This section shows how the strain along [001] under uniaxial stress needed for a transverse strain of -0.21 % in ZrHf3O8 (I-42m) can be found by calculation. We accept a deviation of 0.02 % and use PBEsol in VASP 6.6.1. The calculations can be carried out only at the following settings: -2, -1, +1 and +2 %.

At +1 %, the calculated value is -0.11 %. The value so far is too high. We know that a crystal that is stretched in one direction usually shrinks across it, so the next setting to try is +2 %. It gives -0.21 %. This lies within the tolerance, and we stop the search at this point.